**Matching a target minimum direct gap within crystals that contain lanthanum**

The aim is to find which of 13 crystals that contain lanthanum has a minimum direct gap of 0.63 eV within 0.10 eV. Calculations with PBE in Quantum ESPRESSO treat the candidates one after the other.

We list the volume per atom of all candidates, taken from earlier calculations, in the table below.

\begin{tabular}{lr}
\hline
candidate & volume per atom (Å³) \\
\hline
LaNO4 (I4\_1/amd) & 12.70 \\
CaLa4ZnSe8 (I-4) & 26.46 \\
CaLa4HgSe8 (I-4) & 26.85 \\
LaAgSO (P3m1) & 22.46 \\
LaNbO4 (P-4m2) & 12.87 \\
KLaHf2O6 (P4/mmm) & 14.03 \\
La4Se3S2O2 (Amm2) & 25.90 \\
LaZrNO2 (Pmma) & 14.61 \\
LaAgTeSe (P2\_1/c) & 27.21 \\
KLaZrTiO6 (P2/m) & 13.27 \\
LaLuO3 (P2\_1/m) & 14.53 \\
LaTaO4 (I-4m2) & 16.38 \\
La2Si2O7 (Fd-3m) & 11.63 \\
\hline
\end{tabular}

The choice of candidates follows a trend seen in earlier results for crystals that contain lanthanum. In these, a larger volume per atom usually comes with a smaller minimum direct gap.

The search begins with LaNbO4, which yields 2.09 eV.

To bring the value down, we move to LaTaO4, which has a larger volume per atom (16.38 Å³). Its result is 3.06 eV.

With LaTaO4, the value moves the wrong way, which shows that factors besides the volume per atom matter. We proceed with further candidates. To bring the value down, we move to LaAgTeSe, which has a larger volume per atom (27.21 Å³). Its result is 0.67 eV.

This crystal fulfils the criterion, which concludes the search.